# V3Co (Pm-3n): locating a target volume per atom as a function of strain along [110] under uniaxial stress

This search addresses the strain along [110] under uniaxial stress at which V3Co (Pm-3n) attains a volume per atom of 12.19 Å³ (tolerance 0.01 Å³), using the unnamed code at the PBEsol level. No settings other than 0, +1, +2 and +3 % were available for the calculations.

At +1 %, a value of 12.14 Å³ is obtained. Because stretching a crystal usually gives it more volume and the current value was too low, +2 % was chosen for the next run, giving 12.19 Å³. This result is within the tolerance, so the search was concluded.